Finding the pressure that gives Ti2MnOs (Heusler) a chosen maximum zone-centre phonon frequency without LO shift

The target is a maximum zone-centre phonon frequency without LO shift of 241.69 cm⁻¹ for Ti2MnOs (Heusler), within 1.00 cm⁻¹, and the variable to adjust is the pressure. Each run was a calculation with SevenNet-0 in SevenNet 0.13.0. Because the available runs cover just 0, 1.5, 3, 4.5 and 6 GPa, the question can only be answered to the resolution of these settings.

A first run was made at 3 GPa, and the result is 245.54 cm⁻¹. This is too high, and one run does not show which way to go, so a second run was made at 0 GPa. It gives 238.12 cm⁻¹. The last two runs, joined by a straight line, point to about 1.4 GPa. At 1.5 GPa, the closest setting to that, the value is 241.93 cm⁻¹. This is close enough to 241.69 cm⁻¹ to meet the tolerance, and so the search ended.

All the calculations mentioned so far are collected in the table below, in chronological order.

| pressure (GPa) | max. phonon at Γ, no LO shift (cm⁻¹) |
|---|---|
| 3 | 245.54 |
| 0 | 238.12 |
| 1.5 | 241.93 |